Choice of biaxial strain in the (001) plane for a target volume per atom of V2H (C2/m)

Runs with PET-MAD-S 1.6 in UPET determine at which biaxial strain in the (001) plane the volume per atom of V2H (C2/m) comes to 9.69 Å³, within 0.02 Å³. Results can be obtained for -3, -1.5, 0, +1.5 and +3 %, but not for intermediate or other settings.

Starting at 0 %, the result is 9.54 Å³. As the value is too low and stretching a crystal usually gives it more volume, the next run uses +3 %. The result is 9.76 Å³. Fitting a straight line to the last two runs puts the target near +2.0 %. At +1.5 %, the nearest available setting, the result is 9.65 Å³. No available setting reaches the target of 9.69 Å³ within tolerance. The results for the neighbouring settings +1.5 % and +3 % bracket it, but neither is close enough. The closest is +1.5 %, with 9.65 Å³, and a straight line between the two results reaches the target at about +2.0 %.